At what share of Si replaced by Ge does the mean nearest-neighbour distance of Si (diamond) come to 2.3871 Å, within 0.0080 Å? To answer this, we ran calculations with r2SCAN in VASP at a sequence of settings. Only the settings 0, 25, 62.5, 87.5 and 100 % were available for runs, and no values between them have been computed.

We began at 25 % and obtained 2.3711 Å. That was lower than wanted, but one run could not show which way to go, so we probed at 87.5 % as well and found 2.4308 Å. The target therefore lies between the results at 25 % and 87.5 %, so we ran next at 62.5 %, which lies between them, and obtained 2.4132 Å. The search ended without a setting that meets the tolerance. The target of 2.3871 Å lies between the results for the neighbouring settings 25 % and 62.5 %, but neither comes close enough, and the nearer of the two is 25 % with 2.3711 Å. A straight line between the two results reaches the target at about 39 %.

For reference, every run mentioned above is collected in the following table in the order it was carried out.

| share replaced (%) | mean nearest-neighbour distance (Å) |
|---|---|
| 25 | 2.3711 |
| 87.5 | 2.4308 |
| 62.5 | 2.4132 |